Calculations with PBE, performed in VASP, are used to find the share of Se replaced by S that brings the lattice parameter a of Tl3Se3N (R3m) to 9.795 Å within 0.010 Å. Runs can be carried out at 0, 33.3, 66.7 and 100 % and at no other settings.

The search is started at 66.7 %, which yields 9.660 Å. With the value too low and the direction of change not yet known, a second setting, 100 %, is tried. This gives 9.586 Å. A straight line through the last two results reaches the target at about 6 %. The nearest available setting, 0 %, gives 9.869 Å. The last two runs define a straight line that meets the target near 26 %. The closest setting that can be used is 33.3 %, which gives 9.795 Å. Since the deviation from 9.795 Å is within the tolerance, this setting was accepted and the search was terminated after four runs.